Searching films that contain lanthanum for a target surface energy

This page records a search among 9 films that contain lanthanum for a surface energy of 0.89 J/m² (tolerance 0.02 J/m²). Calculations were done one by one with MACE-MPA-0 in MACE. For each candidate, the mean nearest-neighbour distance from earlier calculations is as follows.

| candidate | crystal structure | film | mean nearest-neighbour distance (Å) |
|---|---|---|---|
| LaAgSb2(100) | P4/nmm | 4.4 Å | 2.9144 |
| LaCuSeO(100) | P4/nmm | 6.1 Å | 2.3518 |
| LaNi2B2C(100) | I4/mmm | 7.5 Å | 1.8733 |
| La2SeO2(11-20) | P-3m1 | 6.1 Å | 2.4692 |
| LaScTe(100) | P4/nmm | 6.7 Å | 3.0827 |
| LaSO(110) | Cmce | 5.4 Å | 2.1583 |
| LaNiSi2(001) | Cmcm | 4.1 Å | 2.5020 |
| LaSb(001) | rock salt | 13.1 Å | 3.2264 |
| La2Al2GaAs(010) | Imm2 | 8.7 Å | 2.7286 |

In earlier results for films that contain lanthanum, the surface energy is mostly lower when the mean nearest-neighbour distance is larger. This trend guides the choice.

The first candidate is LaCuSeO(100), and its surface energy comes out as 0.80 J/m². Below the target, so I went to a smaller mean nearest-neighbour distance. LaSO(110) (2.1583 Å) gives 0.89 J/m². That matches the target of 0.89 J/m² within the tolerance, so this crystal is the one, found after two runs.